At what biaxial strain in the (010) plane does the density of TiWO4 (Cmmm) reach 7.507 g/cm³, within 0.020 g/cm³? This is determined by calculations with PBE in SIESTA 5.4.2. The runs are restricted to the settings -2, -1, 0, +1 and +2 %. Intermediate values cannot be computed.

The search begins at 0 %, with a result of 7.393 g/cm³. It is known that stretching a crystal usually lowers its density. With the current value too low, this points to -2 % as the next setting, which gives 7.635 g/cm³.

The last two runs, joined by a straight line, point to about -0.9 %. At -1 %, the nearest setting available, the result is 7.511 g/cm³. This agrees with the target of 7.507 g/cm³ within the tolerance. The search stops.